**Screening antimony-doped crystals by substitution energy**

Among 12 antimony-doped crystals, we look for one with a substitution energy of 0.67 eV within 0.09 eV. PET-OMAD-S calculations in UPET 0.3.1 handle one candidate after the other.

The table below shows the change in volume per atom of each candidate, as found in earlier calculations.

```json
[
  {"candidate": "HgSn2Pb3Se6", "crystal structure": "P-1", "defect": "Sb-doped, cell of 36 atoms", "change in volume (%)": -0.19},
  {"candidate": "TiTa2Si2", "crystal structure": "P4/mbm", "defect": "Sb-doped, cell of 30 atoms", "change in volume (%)": 2.16},
  {"candidate": "Si3Ge2", "crystal structure": "Cm", "defect": "Sb-doped, cell of 30 atoms", "change in volume (%)": 2.13},
  {"candidate": "Au5Sn", "crystal structure": "R32", "defect": "Sb-doped, cell of 24 atoms", "change in volume (%)": 0.42},
  {"candidate": "PdSi", "crystal structure": "Pnma", "defect": "Sb-doped, cell of 32 atoms", "change in volume (%)": 2.34},
  {"candidate": "Si", "crystal structure": "diamond", "defect": "Sb-doped, cell of 32 atoms", "change in volume (%)": 1.70},
  {"candidate": "WMoN2", "crystal structure": "Pmm2", "defect": "Sb-doped, cell of 32 atoms", "change in volume (%)": 2.66},
  {"candidate": "Si5SnC6", "crystal structure": "P3m1", "defect": "Sb-doped, cell of 48 atoms", "change in volume (%)": -0.09},
  {"candidate": "IrSn2", "crystal structure": "fluorite", "defect": "Sb-doped, cell of 24 atoms", "change in volume (%)": 0.22},
  {"candidate": "CdS", "crystal structure": "zinc blende", "defect": "Sb-doped, cell of 32 atoms", "change in volume (%)": 1.86},
  {"candidate": "Sc5Pb3", "crystal structure": "P6_3/mcm", "defect": "Sb-doped, cell of 32 atoms", "change in volume (%)": -0.60},
  {"candidate": "Ti4Si5Ge3", "crystal structure": "C2", "defect": "Sb-doped, cell of 36 atoms", "change in volume (%)": 1.55}
]
```

The search draws on a trend from earlier results: antimony-doped crystals with a larger change in volume per atom mostly have a higher substitution energy.

We start with Sb-doped CdS, whose substitution energy comes out as 2.14 eV. The result exceeds the target. We pick Sb-doped Au5Sn, with a smaller change in volume per atom of 0.42 %, and obtain 0.50 eV. Since the value is too low, we move to a larger change in volume per atom and calculate Sb-doped Ti4Si5Ge3 (1.55 %), which yields 0.74 eV. That matches the target of 0.67 eV within the tolerance, and the search ends after three runs.